This search looked among 12 crystals that contain hafnium for one with a volume per atom of 13.1 Å³, within 0.6 Å³. Candidates were calculated one after another using optB86b-vdW in VASP 6.6.1.

The following table lists the mean atomic mass of each candidate, which was known before any calculation.

```
candidate   structure  mean atomic mass (u)
Hf2SiGeO8        Cmm2                  48.8
HfPtS4           P2/m                  83.6
HfTi2CN2       I4/mmm                  52.4
ZrHfRe2Si2         Pm                 116.4
Hf4C3N          Pm-3m                  95.5
HfMoGe           I4mm                 115.7
Hf3Se2S4        P-3m1                  91.3
HfSiC2         P6_3mc                  57.6
HfV2H4         I4_1/a                  40.6
Hf2TaN           Cmmm                 138.0
ZrHfSe4          P2/m                  97.6
HfTeSe           P3m1                 128.4
```

Candidates were chosen using a trend seen in earlier results for crystals that contain hafnium, where a higher mean atomic mass mostly came with a larger volume per atom. The first candidate was HfPtS4, with a volume per atom of 20.3 Å³. Being too high, this pointed to a crystal with a lower mean atomic mass. The choice was Hf2SiGeO8, with 48.8 u, and it gave 10.6 Å³. A linear estimate from the last two results placed the target near a mean atomic mass of 57.8 u. The closest remaining candidate was HfSiC2, at 57.6 u, which gave 13.1 Å³. The search ended here, since this crystal was the one being looked for.